Which of 12 crystals of space group C2/m has a maximum zone-centre phonon frequency without LO shift of 572 cm⁻¹, within 20 cm⁻¹? The maximum zone-centre phonon frequency without LO shift is calculated with SevenNet-l3i5 in SevenNet 0.13.0, one candidate at a time.

Earlier calculations give the mean nearest-neighbour distance of each candidate, listed in the table below.

```
candidate	mean nearest-neighbour distance (Å)
IrGe	2.5296
HfTi4N5	2.1112
CaCdF4	2.3800
ZrTi2TaN4	2.1351
NbAlO4	1.8830
YAl3O6	1.8465
TaPO	2.0864
Ta2As3	2.5910
NbWSi2Ge2	2.6681
Cd4PbSe5	2.8752
Mo6C5	2.1111
Pb2TeO5	2.0417
```

Since earlier results for crystals of space group C2/m show the maximum zone-centre phonon frequency without LO shift mostly falling as the mean nearest-neighbour distance rises, we choose candidates with this in mind. Our first choice is Mo6C5, which gives 613 cm⁻¹. This is too high, so we turn to a crystal with a larger mean nearest-neighbour distance: ZrTi2TaN4, with 2.1351 Å. It gives 572 cm⁻¹. The result fits the target of 572 cm⁻¹, so this is the crystal we wanted. In all, the search took two runs.